We look among 9 crystals that contain arsenic for one whose transverse speed of sound is 2.23 km/s, to within 0.03 km/s. Each candidate is calculated separately with PET-OMat-S in UPET.

Here is the mean nearest-neighbour distance of each candidate, known from earlier calculations:

| candidate | structure | mean nearest-neighbour distance (Å) |
|---|---|---|
| Al6Ag2AsP3Te4 | Fmm2 | 2.5240 |
| TiAlIn4As5P | Cm | 2.5599 |
| In3As2N | I-4m2 | 2.4641 |
| NiPtAs4 | P2_1/c | 2.4303 |
| Al2GaSbAs2 | P3m1 | 2.5175 |
| Ga4SbAsP2 | Amm2 | 2.4501 |
| In4SbAsP2 | I-42m | 2.6444 |
| Ga4SbAs2P | P-42m | 2.4792 |
| Al3BAsP3 | Pmm2 | 2.2794 |

Earlier results on crystals that contain arsenic link the two properties. Where the mean nearest-neighbour distance is larger, the transverse speed of sound is mostly lower, and this guides which candidate to try.

The first run, for Al2GaSbAs2, gives 2.78 km/s. Too high, so we go to a larger mean nearest-neighbour distance: In4SbAsP2 (2.6444 Å), which gives 2.22 km/s. This is the crystal that was sought, with a value matching 2.23 km/s.